Determination of the pressure required for a target mean nearest-neighbour distance in Si7Ge (Amm2)

The mean nearest-neighbour distance of Si7Ge (Amm2) was calculated with LAMMPS at the Tersoff level for several values of the pressure, until a value of 2.314 Å was reached within 0.002 Å. No runs are possible at settings other than 0, 1.5, 3, 4.5 and 6 GPa.

The search was started at 1.5 GPa, where 2.345 Å was found. The value obtained so far was too high. Since pressure usually brings the atoms closer together, the search moved to 4.5 GPa, which gave 2.324 Å. Linear estimation from the last two runs gives approximately 5.9 GPa. The calculation was therefore performed at 6 GPa, the nearest setting available, and gave 2.314 Å. Agreement within the tolerance was thereby reached after three runs, and the search was ended.

For reference, the runs discussed above are tabulated below in the order in which they were made.

| pressure (GPa) | mean nearest-neighbour distance (Å) |
|---|---|
| 1.5 | 2.345 |
| 4.5 | 2.324 |
| 6 | 2.314 |